**The lattice parameter c of Ga2AsP (P-4m2) as a function of share of Ga replaced by Hg**

Using SevenNet-l3i5 in SevenNet 0.13.0, we looked for the share of Ga replaced by Hg at which the lattice parameter c of Ga2AsP (P-4m2) comes to 5.76 Å, allowing a deviation of 0.01 Å. Calculations are available only at 0, 5, 12.5 and 25 %, so the answer is limited to these settings.

The search began at 0 %, where the value is 5.60 Å. With the first run at an extreme setting giving too low a value, there was only one way to go, and 5 % was run next, giving 5.63 Å. A linear estimate from the last two runs points to about 26.7 %. We used 25 %, as near to this as possible, and found 5.75 Å. This is within the tolerance, which ends the search after three runs.

A complete list of these runs, in the order in which they were made, is given in the table that follows.

| share replaced (%) | c (Å) |
|---|---|
| 0 | 5.60 |
| 5 | 5.63 |
| 25 | 5.75 |